I wanted to find the share of Si replaced by Ge at which Si3N4 (Fd-3m) has a band gap of 1.918 eV (tolerance 0.070 eV), so I ran GPAW with revPBE+D3 at several settings. The structures themselves come from an earlier relaxation with PBE. The settings available to me are 0, 33.3, 50, 83.3 and 100 %, and nothing in between.

My first run, at 83.3 %, gave 2.164 eV. The value was above the target. Since a single run doesn't show the direction, I made a second one at 100 %, which gave 1.912 eV. Close enough to the target, so I stopped here.